At what pressure does the lattice parameter a of MoAsI (Pnma) equal 6.2710 Å to within 0.0070 Å? This is determined by PBE+D3(BJ) calculations in VASP. Only the settings 0, 2, 4 and 6 GPa can be computed.

Starting at 0 GPa, the result is 6.3214 Å.

Present result: too high. Relevant relation: pressure usually shortens the lattice parameters. Next setting: 2 GPa. Result at 2 GPa: 6.2696 Å.

This meets the target: at 2 GPa the value is 6.2696 Å.